### Finding the share of Si replaced by Ge that gives WSi2 (I4/mmm) a chosen density

The task is to find the share of Si replaced by Ge at which the density of WSi2 (I4/mmm) reaches 9.984 g/cm³, within 0.100 g/cm³. Calculations with HSE06 in the unnamed code answer it. The search is limited to 0, 12.5, 62.5, 87.5 and 100 %. Runs cannot be made at any other setting.

The search starts at 100 %. The result is 12.192 g/cm³. The first run used the setting at one end of the range. Its value was too high. Only settings on one side remain. The next run uses 87.5 %. It gives 11.938 g/cm³.

Right direction, too small a step. The search continues at 62.5 %. It gives 11.411 g/cm³. The value moved toward the target but stopped short. So the next run goes further, to 0 %. The result is 9.943 g/cm³. This lies within the tolerance. The search took four runs.

The runs above are summarized in the table below. They are listed in the sequence in which they were run.

```
share replaced (%)  density (g/cm³)
100                          12.192
87.5                         11.938
62.5                         11.411
0                             9.943
```